A target density among crystals of space group R-3m

Our search covers 14 crystals of space group R-3m. The target is a density of 11.29 g/cm³ with a tolerance of 0.30 g/cm³. Each step is one calculation with WC in SIESTA. The mean atomic mass of every candidate is known beforehand and is shown below.

| candidate | mean atomic mass (u) |
|---|---|
| RhAgO2 | 61 |
| InAgSe2 | 95 |
| HfSn | 149 |
| MgZrN2 | 36 |
| SrMn4O8 | 33 |
| KCu3O2 | 44 |
| KYO2 | 40 |
| NiRu | 80 |
| HfSn3S8 | 66 |
| Cu6Pt | 82 |
| Sb | 122 |
| GaCuO2 | 41 |
| Mn4ZnO8 | 32 |
| Nb2AlC | 56 |

A trend from earlier results guides the choice. Among crystals of space group R-3m, those whose mean atomic mass is higher mostly have a density that is higher.

First in line is NiRu. The calculated density is 10.94 g/cm³. We are below the target, so the next crystal should have a higher mean atomic mass. Cu6Pt fits, with 82 u, and gives 11.32 g/cm³. The result lies within the tolerance, so we have found the crystal we wanted after two runs.